# Locating the shear strain between [0001] and [1-100] at which GaN (wurtzite) attains a given minimum direct gap

Using VASP 6.6.1 with r2SCAN, we determine the shear strain between [0001] and [1-100] at which the minimum direct gap of GaN (wurtzite) comes to 2.179 eV, allowing a tolerance of 0.006 eV. Runs are limited to 0, +1.5, +3 and +4.5 %, and no intermediate settings are available.

At 0 %, the starting point, the result is 2.304 eV. A value that is too high at the outermost setting leaves only one direction for the search. The next run therefore used +3 %, and the value obtained was 2.230 eV. A linear estimate from the last two results places the target near +5.1 %. We therefore run at +4.5 %, the closest available setting, and obtain 2.179 eV. The target value is thus reached within the tolerance, and the search ends at this point.

For reference, every run discussed so far is summarised below, in the order in which it was made.

<table>
<tr><th>strain (%)</th><th>minimum direct gap (eV)</th></tr>
<tr><td>0</td><td>2.304</td></tr>
<tr><td>3</td><td>2.230</td></tr>
<tr><td>4.5</td><td>2.179</td></tr>
</table>